Searching among crystals of space group P-3m1 that contain oxygen for a given elastic constant C33

Candidates from a set of 12 crystals of space group P-3m1 that contain oxygen are calculated in turn, with rigid-ion Morse in LAMMPS, until one has an elastic constant C33 within 4.00 GPa of 297.35 GPa.

For each candidate, the mean nearest-neighbour distance is already available from previous calculations.

```
candidate	mean nearest-neighbour distance (Å)
Sr3Ti2SnO9	2.129
BaSr2TiSn2O9	2.166
BaSr2Sn3O9	2.208
BaSr2O3	2.610
Ca2ZnO3	2.269
Ba3ZrTi2O9	2.170
CoNi5O6	2.098
Ba2SrSn3O9	2.221
Ca2MgO3	2.283
SrCaO2	2.480
BaSr2ZrTi2O9	2.145
Mg2GeO4	1.822
```

Among crystals of space group P-3m1 that contain oxygen, a larger mean nearest-neighbour distance has mostly gone with a lower elastic constant C33 in earlier results. The choice of candidates follows this. The first candidate is Ca2MgO3. Its elastic constant C33 comes out as 222.98 GPa. The result falls short of the target. The next candidate should have a smaller mean nearest-neighbour distance, and CoNi5O6, at 2.098 Å, is chosen. It yields 340.34 GPa. A linear estimate places the target at a mean nearest-neighbour distance of about 2.166 Å. Among those not yet calculated, BaSr2TiSn2O9 comes closest with 2.166 Å. It yields 295.44 GPa. The search is complete. This crystal is the one that was looked for.